**Finding a crystal with a set formation energy among crystals that contain lanthanum**

We searched 12 crystals that contain lanthanum for one with a formation energy of -0.9969 eV/atom (within 0.1000 eV/atom). Candidates were calculated one after another with PBE in CP2K.

Values of mean nearest-neighbour distance for all candidates were available from earlier calculations:

| candidate | structure | mean nearest-neighbour distance (Å) |
|---|---|---|
| La2PdPtBi2 | R3m | 3.015 |
| LaYAl2O6 | P4/mmm | 2.026 |
| LaLuAl2O6 | P4/mmm | 2.017 |
| La2ZnO4 | Cmce | 2.192 |
| LaYTa2O8 | P2 | 1.992 |
| LaRu4P12 | Im-3 | 2.373 |
| LaAgBiSb | P4/nmm | 3.111 |
| LaSc2 | cubic Laves | 3.382 |
| NaLaSn2O6 | Fm-3m | 2.214 |
| La2YAl3O9 | Cmmm | 2.038 |
| LaTiAlSnO6 | F-43m | 2.088 |
| KLaCl4 | R-3m | 2.936 |

For crystals that contain lanthanum, earlier results indicated that the formation energy is mostly higher where the mean nearest-neighbour distance is larger. The choice was guided by this.

For KLaCl4, the first candidate, the result was -2.3380 eV/atom. This was too low, so a crystal with a larger mean nearest-neighbour distance came next: LaSc2, whose mean nearest-neighbour distance is 3.382 Å. It gave 0.2609 eV/atom. A straight line through the last two results put the target at a mean nearest-neighbour distance of about 3.166 Å. The nearest remaining candidate was LaAgBiSb (3.111 Å), which gave -0.6798 eV/atom. A linear estimate gave about 3.020 Å for the mean nearest-neighbour distance. The closest candidate left was La2PdPtBi2, with 3.015 Å, and it came out at -0.9810 eV/atom. It was within the tolerance, so this crystal was the one sought and the search stopped.